Screening crystals that contain silicon for a chosen band gap

With revPBE in SIESTA, the band gap of 16 crystals that contain silicon is calculated in turn to find one within 0.20 eV of 6.07 eV. These calculations use structures previously relaxed with PBE.

For all candidates the mean atomic mass is known beforehand:

\begin{tabular}{lrr}
\hline
candidate & structure & mean atomic mass (u) \\
\hline
SiO2 & P3\_221 & 20.03 \\
Si7GeC8 & R3m & 22.83 \\
Zr3Mo3Si2C4 & P-3m1 & 55.48 \\
Si5C & P3m1 & 25.41 \\
SiGe4 & C2/m & 63.72 \\
SiGeN2O & P2\_1 & 28.95 \\
Mg4HfSiO8 & C2/m & 30.84 \\
ScNbSi2 & Pmc2\_1 & 48.51 \\
LuNbSi2 & Pmc2\_1 & 81.01 \\
ZnSiO3 & C2/m & 28.29 \\
Mg2SiGeO6 & Cm & 24.53 \\
CoIrSi2 & P2\_1 & 76.83 \\
Si2CO6 & C222 & 18.24 \\
Ir6MoSi6 & P6/mmm & 109.06 \\
Si3Ge3N8 & Pm & 29.59 \\
CoNiSi2 & P2\_1 & 43.45 \\
\hline
\end{tabular}

Among crystals that contain silicon, a higher mean atomic mass mostly goes with lower values of band gap, according to earlier results. The search uses this. The search starts with Si3Ge3N8: 3.17 eV. Too low. Moving to a lower mean atomic mass, the next candidate is SiO2 (20.03 u), which yields 6.02 eV. With 6.02 eV, SiO2 meets the target of 6.07 eV after two runs.